# A crystal with the wanted minimum direct gap among crystals that contain selenium

The task here is to pick out, from 10 crystals that contain selenium, one with a minimum direct gap of 0.83 eV to within 0.05 eV. The minimum direct gap is calculated one crystal after another, using PBEsol in GPAW 26.7.0. Here is the formation energy for each candidate, taken from earlier calculations.

```
candidate             formation energy (eV/atom)
Sn2SeO3 (R-3m)                             −1.25
Zn2TeSe (Pm)                               −0.52
Mg3SeS2 (Immm)                             −1.41
MgZnSe2 (R3m)                              −0.92
NaAgB2Se4 (I422)                           −0.22
LiGaSeS (I2_12_12_1)                       −0.96
SrAg4Se2I2 (P4/mmm)                        −0.54
Ba4Y2ScGaSe10 (Cm)                         −1.79
CdPb2Se2S (Immm)                           −0.51
Mg5Cd3Se8 (P222)                           −0.97
```

Past results on crystals that contain selenium point one way. A higher formation energy usually comes with a smaller minimum direct gap, and that helps decide what to try.

First candidate: Sn2SeO3. Its minimum direct gap comes out at 1.65 eV. Too high. Going to a higher formation energy, I picked SrAg4Se2I2 (−0.54 eV/atom), which gives 0.93 eV. The last two results, joined by a straight line, point to a formation energy of about −0.44 eV/atom. Among the candidates left, CdPb2Se2S is nearest, with −0.51 eV/atom, and gives 0.83 eV. This crystal fits the target of 0.83 eV. The search ends here.